For KNbO3 (cubic perovskite), the question is which strain along [111] under uniaxial stress brings the minimum direct gap to 3.044 eV, within 0.005 eV. This is answered by calculations with G0W0@PBE in VASP. Prior to these calculations, the structures were relaxed with PBE. Runs are limited to -2.4, -1.6, -0.8 and 0 %, and no intermediate settings are available.

Starting at 0 %, we obtain 3.109 eV. At the extreme setting used first, the value was too high. Settings on one side are therefore the only ones left, and -1.6 % was tried next. It gave 3.047 eV. The deviation from the target is now within the tolerance. In all, two runs were made.